### Selection among crystals of four elements of a crystal with a prescribed effective electron mass

Among 10 crystals of four elements, a crystal is sought whose effective electron mass is 0.392 mₑ, to within 0.020 mₑ. For this purpose the effective electron mass is calculated candidate by candidate with r2SCAN using GPAW. The crystal structures had been relaxed beforehand with PBE. For each candidate, the minimum direct gap has already been calculated. The values are given below.

```
candidate    structure  minimum direct gap (eV)
GaCuAsCl    I2_12_12_1                     0.64
Sr2ZrSnO6         I4/m                     4.49
YScGaN3           P3m1                     2.26
CsRbMg2Cl6       P-6m2                     5.78
YScInN3           P3m1                     2.46
YScBN3            P3m1                     1.62
AlGa2As2P        I-4m2                     1.62
Cs2NaLaF6        Fm-3m                     7.51
LiPbBO4            I-4                     2.01
YScAlN3           P3m1                     1.98
```

Earlier results for crystals of four elements show that those with a larger minimum direct gap mostly have a larger effective electron mass. This is used to guide the choice of candidates.

1. The calculation is first performed for Cs2NaLaF6, yielding an effective electron mass of 0.474 mₑ.
2. The value is too high. The next candidate is therefore CsRbMg2Cl6, whose minimum direct gap is smaller, at 5.78 eV, and for which 0.397 mₑ is obtained.

Since this value lies within the tolerance, the crystal is identified as the one that was sought, two runs having been made in all.